Using PBEsol in the unnamed plane-wave code, we determined the biaxial strain in the plane normal to [111] required for the shortest interatomic distance of Sn (diamond) to equal 2.806 Å within 0.001 Å. Runs are available at -1.67, 0, +0.42 and +0.83 % and at no other settings.

At +0.42 %, the initial run gave a value of 2.834 Å.

The next setting, -1.67 %, was selected on physical grounds: the value so far was too high, and stretching a crystal usually moves its atoms apart. This run gave 2.806 Å.

With this value inside the tolerance, the search was concluded.